Of 14 crystals of three elements, the aim was to identify one with a band gap of 1.93 eV, to within 0.20 eV. The band gap was obtained with r2SCAN+D3(BJ)-ATM in the unnamed plane-wave code, candidate by candidate.

The table below lists the formation energy of the candidates, as obtained in earlier calculations.

<table>
<tr><th>candidate</th><th>structure</th><th>formation energy (eV/atom)</th></tr>
<tr><td>TaNbS5</td><td>P1</td><td>-0.926</td></tr>
<tr><td>W3SnS8</td><td>Imm2</td><td>-0.650</td></tr>
<tr><td>GaInO3</td><td>R32</td><td>-1.939</td></tr>
<tr><td>Zr3TaC4</td><td>Pm-3m</td><td>-1.013</td></tr>
<tr><td>SrHfO3</td><td>Pnma</td><td>-3.696</td></tr>
<tr><td>Nb2AsP</td><td>Pc</td><td>-0.966</td></tr>
<tr><td>Ba3Hf2Te7</td><td>I4/mmm</td><td>-1.432</td></tr>
<tr><td>CuScO2</td><td>P6_3/mmc</td><td>-2.614</td></tr>
<tr><td>ScGaO3</td><td>R3c</td><td>-2.959</td></tr>
<tr><td>Ag3AsS4</td><td>Pmn2_1</td><td>-0.200</td></tr>
<tr><td>H16C11O2</td><td>P-1</td><td>-0.198</td></tr>
<tr><td>CuIrMo2</td><td>Pmm2</td><td>-0.046</td></tr>
<tr><td>ZrHfO4</td><td>Pc</td><td>-3.790</td></tr>
<tr><td>BaSnS2</td><td>P2_1/c</td><td>-1.585</td></tr>
</table>

In selecting candidates, I relied on the trend found earlier for crystals of three elements: those with a higher formation energy mostly showed a smaller band gap.

The calculation for CuScO2, the first candidate, gave 2.57 eV.

As the result lay above the target, GaInO3 was taken next for its higher formation energy of -1.939 eV/atom, and it gave 2.41 eV.

Since the result was too high, the next candidate was chosen with a higher formation energy. This was Ba3Hf2Te7 (-1.432 eV/atom), which gave 0.00 eV.

A straight line through the last two results gave about -1.838 eV/atom for the formation energy at the target. The candidate left closest to this was BaSnS2, at -1.585 eV/atom, and it gave 2.02 eV.

This was the crystal that had been sought, and the search ended there.